## Screening crystals that contain hydrogen by density

Among 10 crystals that contain hydrogen, we look for one with a density of 4.20 g/cm³, to within 0.40 g/cm³. Each candidate is calculated in turn with PBE, using the unnamed plane-wave code.

We already know the mean atomic mass of all candidates, as follows.

| candidate | mean atomic mass (u) |
|---|---|
| Na2H (P4/mmm) | 16 |
| Pt2H3 (Pm-3m) | 79 |
| CuH2 (CdI2 type) | 22 |
| TiH2Cl (P4/mmm) | 21 |
| TaH (P4/mmm) | 91 |
| MgH (rock salt) | 13 |
| SiTe4H (P4/mmm) | 90 |
| PtH2 (P6/mmm) | 66 |
| ZnCdH4 (P4/mmm) | 30 |
| ScH2 (P6/mmm) | 16 |

Among crystals that contain hydrogen, a higher mean atomic mass has mostly gone with a higher density in earlier results. We use this to decide which candidate to try.

The first candidate is MgH, and its density comes out as 1.79 g/cm³. The value falls short, so we go to CuH2, whose mean atomic mass of 22 u is higher. We obtain 3.94 g/cm³. This is the crystal we were looking for, and the search ends here.